## Controlling the mean nearest-neighbour distance of YB2 (P6/mmm) through the biaxial strain in the (0001) plane

The aim was to find the biaxial strain in the (0001) plane at which the mean nearest-neighbour distance of YB2 (P6/mmm) reached 2.12 Å within 0.01 Å. This was determined from PBE calculations in VASP 6.6.1. The grid of settings comprised -3.6, -2.4, -1.2 and 0 % only.

The search began at 0 %, where the value was 2.17 Å.

Because stretching a crystal usually moves its atoms apart, and the result up to that point was too high, -2.4 % was chosen next. It gave 2.14 Å.

A straight line through the last two runs reached the target at about -4.0 %. The nearest available setting was -3.6 %, which gave 2.12 Å.

This lay close enough to the target of 2.12 Å, and the search stopped after three runs.